This section describes a search for the pressure that brings the band gap of Sr2ZrTiO6 (P4/mmm) to 1.825 eV, with a tolerance of 0.004 eV. All runs use PBE in SIESTA. Relaxed structures from PBEsol served as input for the calculations reported here. The available settings are limited to 0, 2, 4 and 6 GPa, and no runs are possible at other values.

At 4 GPa, a value of 1.886 eV is obtained in the first run.

Because a single run gives no indication of how the setting should be changed to lower the value, a second run is performed at 2 GPa. The result is 1.856 eV.

The last two runs are joined by a straight line, which meets the target at roughly -0.1 GPa. A run at 0 GPa, the nearest available setting, yields 1.825 eV.

The search therefore ends, the target of 1.825 eV having been reached within the tolerance after three runs.